SevenNet-0 calculations in SevenNet are run on 14 crystals that contain gadolinium, one at a time, until one shows a shear modulus of 29.7 GPa within 3.0 GPa. Earlier calculations give the mean nearest-neighbour distance of each candidate:

| candidate | mean nearest-neighbour distance (Å) |
|---|---|
| GdY3Al4O12 (Pm) | 1.9943 |
| Gd2GaAu2Sb (P-6m2) | 2.8550 |
| GdYN2 (P4/mmm) | 2.4788 |
| GdCN2F (Cmcm) | 1.6647 |
| Gd2TiN3 (Immm) | 2.2712 |
| Gd2GaAu2P (P-6m2) | 2.7648 |
| GdLuO3 (P3m1) | 2.2610 |
| Gd3ZnC (Pm-3m) | 2.6704 |
| CeGd3O4 (Amm2) | 2.3194 |
| Gd3TiC (Pm-3m) | 2.7107 |
| GdAg (CsCl type) | 3.1893 |
| GdY2Fe9 (R3m) | 2.5825 |
| LaGdP2O8 (I-4m2) | 1.7046 |
| GdCu (CsCl type) | 3.0388 |

In earlier results on crystals that contain gadolinium, the shear modulus was mostly lower for those with a larger mean nearest-neighbour distance. This trend guides the choice.

For GdAg, the first candidate, the calculated shear modulus is 13.5 GPa.

This is too low, so the next candidate has a smaller mean nearest-neighbour distance: Gd2GaAu2Sb, at 2.8550 Å. It gives 18.6 GPa.

A linear estimate from the last two results places the target near a mean nearest-neighbour distance of 2.1274 Å. The closest candidate left is GdY3Al4O12, at 1.9943 Å, which yields 97.4 GPa.

A straight line through the two latest results reaches the target at a mean nearest-neighbour distance near 2.7338 Å. Gd3TiC has the closest mean nearest-neighbour distance of the remaining crystals, 2.7107 Å, and yields 30.7 GPa.

That matches the target of 29.7 GPa, and the search among the crystals stops here.